The mean nearest-neighbour distance of Na2CrNiF7 (Imma) is to be brought to 1.9882 Å, within 0.0004 Å, by choice of the biaxial strain in the (001) plane. Runs at several settings are calculated with PBEsol in VASP. The runs are restricted to -1.5, -1, -0.5 and 0 %.

A first run at 0 % gives 1.9938 Å. It is known that stretching a crystal usually moves its atoms apart. With the current value too high, the search was therefore moved to −0.5 %, which gave 1.9912 Å. The linear estimate from the last two runs is about −1.08 %. At −1 %, the closest setting available, 1.9884 Å is obtained. The target of 1.9882 Å is reached within the tolerance. No further settings were tried.